We're looking through 11 crystals that contain arsenic for a mean nearest-neighbour distance of 2.6249 Å, with a tolerance of 0.0400 Å. The mean nearest-neighbour distance of each candidate is calculated with r2SCAN+rVV10 in VASP as we go.

Already known for each candidate is its mean atomic mass, shown below.

```
candidate,structure,mean atomic mass (u)
GaInAsP,P-4m2,72.6
Ga4As3P,Pc,66.8
AlBSbAs,Pmm2,58.6
As2S3,R-3m,49.2
InAs,Pa-3,94.9
ScIn2Bi2As,P-6m2,127.9
NaMgAs,P4/nmm,40.7
Pb4As2Te2S5,R-3m,107.2
Mg2AsBr,R3m,50.9
B2AsN,P-4m2,27.6
AlGa2B3As3N3,P-62m,38.8
```

We can lean on earlier results here. For crystals that contain arsenic, a higher mean atomic mass mostly comes with a larger mean nearest-neighbour distance.

1. First up is AlBSbAs, at 2.2935 Å.
2. This undershoots. The search turns to InAs, whose mean atomic mass is higher at 94.9 u. The result is 2.6179 Å.

That matches 2.6249 Å, so the search ends here after two runs.